We look for the share of S replaced by Te that gives PbS (rock salt) a mean nearest-neighbour distance of 3.2111 Å, to within 0.0100 Å, using r2SCAN in VASP. The setup allows runs at 0, 25, 50, 75 and 100 % and at no other settings.

We begin with 0 %, which yields 2.9869 Å.
The first run uses a setting at the edge of the range and falls short. With settings left on one side only, the search moves to 50 %, which yields 3.1461 Å.
From the last two runs a straight line gives roughly 70 %. We take 75 % as the nearest setting. Result: 3.2109 Å.
This meets the target of 3.2111 Å, so no further runs are needed.